Which of 12 crystals of two elements has a band gap of 3.3 eV, within 0.1 eV? We calculate the band gap of one candidate at a time with G0W0@PBE in VASP. A prior relaxation with rVV10 fixes the crystal structures used here.

The search can draw on the mean atomic mass, known for all candidates and listed below.

| candidate | structure | mean atomic mass (u) |
|---|---|---|
| WSe2 | P6_3/mmc | 114 |
| WTe2 | P6_3/mmc | 146 |
| MoO3 | P2_1/m | 36 |
| BP | zinc blende | 21 |
| WO2 | P6_3/mmc | 72 |
| GaN | zinc blende | 42 |
| AlN | P6_3/mmc | 20 |
| WS2 | P6_3/mmc | 83 |
| SnSe | Pnma | 99 |
| GeTe | rock salt | 100 |
| BN | wurtzite | 12 |
| GeS | R3m | 52 |

In earlier results for crystals of two elements, candidates whose mean atomic mass is higher mostly have a band gap that is smaller. This guides which one the search tries.

First up is GaN, yielding 2.4 eV.

Since the value lies below the target, we choose AlN for its lower mean atomic mass, 20 u. Its result is 3.3 eV.

This is the crystal the search is after, found after two runs.